Which of 9 crystals of three elements has a volume per atom of 10.4 Å³, within 0.2 Å³? The volume per atom is calculated with BEEF-vdW in VASP, one candidate at a time.

Known values of the mean atomic mass are given for all candidates in the following table.

```json
[
  {"candidate": "Hf2GeN4", "structure": "I-42d", "mean atomic mass (u)": 69.38},
  {"candidate": "TiNiO3", "structure": "R-3", "mean atomic mass (u)": 30.91},
  {"candidate": "HfPtSi", "structure": "Pnma", "mean atomic mass (u)": 133.89},
  {"candidate": "SrCo2O3", "structure": "Cmmm", "mean atomic mass (u)": 42.25},
  {"candidate": "TaVGe", "structure": "P4/nmm", "mean atomic mass (u)": 101.51},
  {"candidate": "Ga4FeIr3", "structure": "Im-3m", "mean atomic mass (u)": 113.92},
  {"candidate": "InCuPd2", "structure": "Heusler", "mean atomic mass (u)": 97.80},
  {"candidate": "Al3InN4", "structure": "Amm2", "mean atomic mass (u)": 31.47},
  {"candidate": "Cu3AsS4", "structure": "P-43m", "mean atomic mass (u)": 49.23}
]
```

Among crystals of three elements, those with a higher mean atomic mass have mostly been found to have a larger volume per atom as well. The choice is guided accordingly.

The first crystal calculated is Al3InN4, with a volume per atom of 12.0 Å³.

As the value lies above the target, TiNiO3 is selected, having a lower mean atomic mass of 30.91 u. It gives 10.4 Å³.

This is the crystal that was sought, and the search ends after two runs.